Which of 10 crystals of space group P3_121 has a band gap of 3.021 eV, within 0.200 eV? To find out, we calculate the band gap with PBE in VASP 6.6.1 for one candidate after another. We already have the volume per atom of every candidate from earlier calculations. These values are:

| candidate | volume per atom (Å³) |
|---|---|
| BeBr2 | 26.8 |
| CdS | 23.2 |
| ZnS | 16.7 |
| Te | 35.1 |
| SiO2 | 13.4 |
| BNO4 | 7.8 |
| NiPO4 | 13.8 |
| GaPO4 | 13.6 |
| GaAsO4 | 14.7 |
| HgS | 22.2 |

For crystals of space group P3_121, earlier results suggest that a larger volume per atom usually comes with a smaller band gap, and the search follows this.

For the first candidate, BNO4, the band gap comes out as 5.063 eV.

The result lies above the target, so the search moves to a larger volume per atom. GaAsO4, at 14.7 Å³, gives 3.056 eV.

This crystal meets the target of 3.021 eV, and the search stops after two runs.